The question is which strain along [100] under uniaxial stress gives TiSn3O8 (Immm) a density of 6.079 g/cm³, with a tolerance of 0.004 g/cm³. PBE calculations in the unnamed plane-wave code settle it. The available settings are -4.5, -3, -1.5 and 0 %. No other setting can be run.

A first run at −1.5 % yields 6.107 g/cm³.

It is known that stretching a crystal usually lowers its density. Because the current value is too high, the next run used 0 % and obtained 6.080 g/cm³.

That result is within the tolerance, and the search stops after two runs.